For LiTlGe (P6_3mc), the thickness of a film with (10-10) faces is changed until the density of states near the Fermi level is 0.239 states/eV per atom, within 0.010 states/eV per atom. All runs are done with PBEsol in GPAW. Only the values 3.9, 7.8, 11.7 and 15.6 Å can be sampled in the calculations.

The first run, at 7.8 Å, gives 0.328 states/eV per atom. The value is too high. A second run, at 15.6 Å, is needed to see which way to go. It gives 0.207 states/eV per atom.

The runs at 7.8 Å and 15.6 Å lie on either side of the target. The next setting, 11.7 Å, lies between them and gives 0.234 states/eV per atom. This result lies close enough to the target of 0.239 states/eV per atom. The search stops after three runs.